I ask which of 10 crystals of space group Amm2 that contain antimony has a transverse speed of sound of 2.7 km/s, within 0.1 km/s, and calculate the transverse speed of sound one candidate at a time with r2SCAN in VASP 6.6.1.

The mean nearest-neighbour distance of each candidate is known from earlier calculations and is listed in the table below.

| candidate | mean nearest-neighbour distance (Å) |
|---|---|
| GaIn3Sb4 | 2.754 |
| In4SbP3 | 2.593 |
| AlGa3SbP3 | 2.401 |
| B4SbP3 | 1.991 |
| AlIn3SbP3 | 2.498 |
| AlIn3Sb2P2 | 2.572 |
| Ga4SbP3 | 2.395 |
| Al3GaSb4 | 2.670 |
| AlB3Sb4 | 2.341 |
| GaB3Sb4 | 2.333 |

In earlier results for crystals of space group Amm2 that contain antimony, candidates with a larger mean nearest-neighbour distance mostly showed a lower transverse speed of sound. I choose the next candidate accordingly.

I begin with GaIn3Sb4 and find a transverse speed of sound of 2.1 km/s. Since the value is too low, the next candidate should have a smaller mean nearest-neighbour distance. I take Al3GaSb4 (2.670 Å), which yields 2.7 km/s. I therefore take this crystal as the one I was looking for, since its result meets the target within the tolerance. In total I made two runs.